The question is which of 14 crystals that contain lanthanum has a minimum direct gap of 5.979 eV, within 0.200 eV. We calculate the minimum direct gap with HSE06 in VASP, one candidate at a time. We did not relax the structures with the same method. They had been relaxed with PBE before these calculations. The candidates and their known mean atomic mass are listed in the table.

| candidate | mean atomic mass (u) |
|---|---|
| CaLa4HgSe8 (I-4) | 102 |
| LaLu2SbO6 (R32) | 71 |
| La3YO6 (Pm) | 60 |
| LaSc2AlO6 (R3) | 35 |
| LaScO3 (Pnma) | 46 |
| NaLaTi2O6 (I-42m) | 35 |
| KLaHf2O6 (P4/mmm) | 63 |
| NaLaSbI (P4/mmm) | 103 |
| LaAlO3 (R-3c) | 43 |
| LaScBi2O6 (R3) | 70 |
| KLaTi2O6 (Amm2) | 37 |
| LaLuAl2O6 (P-3m1) | 46 |
| LaAgSO (P4/nmm) | 74 |
| KLaSn2O6 (P4/mmm) | 51 |

Among crystals that contain lanthanum, a higher mean atomic mass has mostly gone together with a smaller minimum direct gap in earlier results. That trend helps decide which candidate to try next. We started with LaLuAl2O6, which gives 5.266 eV. This falls short of the target. A candidate with a lower mean atomic mass is needed, and KLaTi2O6, with a mean atomic mass of 37 u, gives 3.987 eV. The result for KLaTi2O6 moved away from the target, against the rule of thumb, so the mean atomic mass is not all that counts. Since the value is too low, we picked LaSc2AlO6, which has a lower mean atomic mass of 35 u. The result is 5.924 eV. This crystal is the one we were looking for, so the search stops here.